Screening of crystals that contain iron by net spin moment per atom

Goal: find among 11 crystals that contain iron one with a net spin moment per atom of 0.494 μB within 0.040 μB. Candidates are calculated one after another using SCAN in VASP 6.6.1. The crystal structures were relaxed beforehand with r2SCAN.

For each candidate, the density of states near the Fermi level is already known from earlier calculations. The values are:

| candidate | structure | DOS within 0.2 eV of the Fermi level (states/eV per atom) |
|---|---|---|
| MnFeP | P-62m | 0.3 |
| LaAl2FeO6 | P4/mmm | 0.1 |
| FeRuBi2O6 | C2/m | 0.3 |
| Fe3Co2Ni | P4/mmm | 0.8 |
| MnFeAs | P-62m | 0.3 |
| ZnFeCo2 | Heusler | 0.9 |
| FeCoPdPt | Pmmm | 0.4 |
| Al2FeRuO6 | C2/m | 0.4 |
| LiFeSb | P4/nmm | 0.5 |
| NbFePb2O6 | P4/mmm | 0.1 |
| Sc2FeRuO6 | C2/m | 0.2 |

For crystals that contain iron, earlier results link density of states near the Fermi level and net spin moment per atom. A higher density of states near the Fermi level mostly means a larger net spin moment per atom. The next candidate is chosen on that basis.

1. Starting candidate: Sc2FeRuO6, with 0.585 μB.
2. That is too high. Next comes a crystal with a lower density of states near the Fermi level: LaAl2FeO6, at 0.1 states/eV per atom. It gives 0.500 μB.

The target was 0.494 μB. This crystal meets it. No further candidates are needed.